Problem: find the pressure for which the band gap of ScAl2BiO6 (I-42m) is 2.768 eV, within 0.005 eV. Method: calculations with LDA, carried out in VASP. Keep in mind that the crystal can be computed at 0, 2.5, 5, 7.5 and 10 GPa only.

Starting at 2.5 GPa, we obtain 2.717 eV. Since the result is too low and one point alone does not give a direction, a second run follows at 5 GPa. The result is 2.744 eV. A straight line through the last two runs reaches the target at about 7.2 GPa. The nearest available setting is 7.5 GPa, which gives 2.768 eV. This meets the target of 2.768 eV within the tolerance, and the search ends.